### Selecting from crystals that contain calcium by static permittivity

The task: find one of 10 crystals that contain calcium whose static permittivity is 6.4, within 0.3. We calculate candidates one by one with LDA in the unnamed code.

The table below shows the minimum direct gap for each candidate, taken from earlier calculations.

\begin{tabular}{lrr}
\hline
candidate & structure & minimum direct gap (eV) \\
\hline
CaTiF6 & Fm-3m & 4.975 \\
CaZrF6 & Fm-3m & 7.104 \\
CaSnF6 & Fm-3m & 5.753 \\
CaF2 & fluorite & 7.653 \\
CaZnO2 & P3m1 & 1.708 \\
CaBiAsO6 & P312 & 2.017 \\
CsCaH3 & cubic perovskite & 2.668 \\
CaO & rock salt & 3.808 \\
CaHfF6 & Fm-3m & 7.367 \\
CaSiF6 & Fm-3m & 7.438 \\
\hline
\end{tabular}

Earlier data on crystals that contain calcium show a trend. Those with a larger minimum direct gap mostly have a lower static permittivity. We let this trend guide the search.

CaBiAsO6 goes first. It gives 11.7. Too high. CaSnF6 has a larger minimum direct gap, 5.753 eV. Its result is 4.7. A straight line through the two latest results points to a minimum direct gap near 4.846 eV. The remaining candidate closest to this is CaTiF6 (4.975 eV). The calculation yields 6.2. This crystal fits the target of 6.4. We end the search here.